Task: determine the pressure for which the lattice parameter c of GeSb2Se4 (I-4m2) equals 11.2202 Å to within 0.0060 Å, using MACE-MPA-0 calculations in MACE. The runs are restricted to 0, 0.5, 1 and 1.5 GPa, and no other settings are available.

Run 1 at 0 GPa: 11.2666 Å. So far the result is too high, and pressure usually shortens the lattice parameters. This points to 0.5 GPa, where we obtain 11.2221 Å. The result agrees with the target of 11.2202 Å within the tolerance, so no further runs are needed.